The task: find, among 13 crystals that contain vanadium, one with a volume per atom of 14.790 Å³, to within 0.300 Å³. Each candidate is calculated separately with PBE in the unnamed code.

For every candidate, we already know the mean atomic mass:

\begin{tabular}{lr}
\hline
candidate & mean atomic mass (u) \\
\hline
GdYV2O8 (I-4m2) & 39.67 \\
HfTiV2Zn12 (I4/mmm) & 69.55 \\
V2CoNiSi2 (P-4m2) & 45.95 \\
VCoSi2 (Pmmm) & 41.51 \\
V3Fe3Sn2 (P-6m2) & 69.72 \\
VSn2SbO6 (Amm2) & 50.61 \\
VAg3O4 (I-42m) & 54.82 \\
V3Mn3Ga2N2 (P-4m2) & 48.51 \\
Hf2TiVSi4 (Pmm2) & 71.02 \\
HfTi2VSe8 (Pmmm) & 79.74 \\
V2In2S3O3 (C2) & 47.57 \\
ZrVN2 (Pmm2) & 42.55 \\
Ti11VO24 (Pmm2) & 26.71 \\
\hline
\end{tabular}

Earlier results for crystals that contain vanadium give a useful rule. A higher mean atomic mass mostly comes with a larger volume per atom. So the mean atomic mass guides the choice. First candidate: GdYV2O8. Result: 13.829 Å³. Since the result is too low, we choose a crystal with a higher mean atomic mass. This is ZrVN2, at 42.55 u. Its result is 10.593 Å³. ZrVN2 breaks the rule of thumb. Its result moved away from the target. Clearly mean atomic mass is not the only factor. We go on. Since the result is too low, we choose a crystal with a higher mean atomic mass. This is HfTiV2Zn12, at 69.55 u. Its result is 14.892 Å³. This is the crystal we wanted. It took three runs.